This search looks for the strain along [111] under uniaxial stress at which the maximum zone-centre phonon frequency without LO shift of BAs (zinc blende) hits 691.44 cm⁻¹ to within 0.60 cm⁻¹, using GFN1-xTB as implemented in tblite. Only 0, +1.2, +2.4 and +3.6 % are available as settings for a run.

We start at +1.2 % and get 699.38 cm⁻¹.

Above target. To learn which way the value moves, we run at 0 % as well and obtain 702.89 cm⁻¹.

The linear estimate from the two latest results is about +3.9 %. At +3.6 %, the nearest available setting, the result is 691.64 cm⁻¹.

That is close enough to 691.44 cm⁻¹ to count, so the search ends after three runs.